Our goal here is a mean nearest-neighbour distance of 2.814 Å for In2CuAuSn4 (P-3m1), within 0.001 Å. We vary the biaxial strain in the (10-10) plane and calculate each setting with PET-OMat-S in UPET. We can only run calculations at -2.4, -1.6, -0.8 and 0 %, so those are the settings we have to work with.

The first run, at 0 %, gives 2.826 Å.

Right now we are too high. Here the physics helps: stretching a crystal usually moves its atoms apart. That points us to -1.6 %, which gives 2.814 Å. Close enough: the result sits within the tolerance, so the search ends here.